Among 10 crystals of space group P2/c, I searched for one whose formation energy is -2.139 eV/atom to within 0.050 eV/atom. Each candidate was calculated separately with PBE+U in VASP.

From earlier calculations I already have the volume per atom for every candidate, as shown in the following table.

<table>
<tr><th>candidate</th><th>volume per atom (Å³)</th></tr>
<tr><td>Rb2VCrF8</td><td>16.1</td></tr>
<tr><td>Mn3GaAg2O8</td><td>12.0</td></tr>
<tr><td>FeAgMo2O8</td><td>12.3</td></tr>
<tr><td>NaV2CrO7</td><td>12.9</td></tr>
<tr><td>KV2CoO7</td><td>12.3</td></tr>
<tr><td>RbV2MnO7</td><td>13.5</td></tr>
<tr><td>CrAgF4</td><td>14.9</td></tr>
<tr><td>Rb2V2OF10</td><td>18.4</td></tr>
<tr><td>MnWO4</td><td>12.2</td></tr>
<tr><td>MnMoO4</td><td>11.9</td></tr>
</table>

For crystals of space group P2/c, earlier results show that a larger volume per atom mostly goes with a lower formation energy, and I choose the next candidate on that basis. I began with NaV2CrO7, whose formation energy I calculated as -2.335 eV/atom. To bring the value up, I picked MnMoO4, with a smaller volume per atom (11.9 Å³), and got -2.115 eV/atom. With this result inside the tolerance, I have found the crystal, after two runs.